The task is to find the biaxial strain in the plane normal to [111] at which BAs (zinc blende) has a minimum direct gap of 3.28 eV, within 0.02 eV. The runs use r2SCAN in the unnamed code. The set of possible settings is fixed. It consists of 0, +0.42, +0.83, +1.25, +1.67, +2.08 and +2.5 %.

The search begins at 0 %, with a result of 3.44 eV.

A value that is too high at an end setting leaves one direction open. The search takes that direction. +1.25 % gives 3.27 eV. That meets the tolerance, and the search stops after two runs.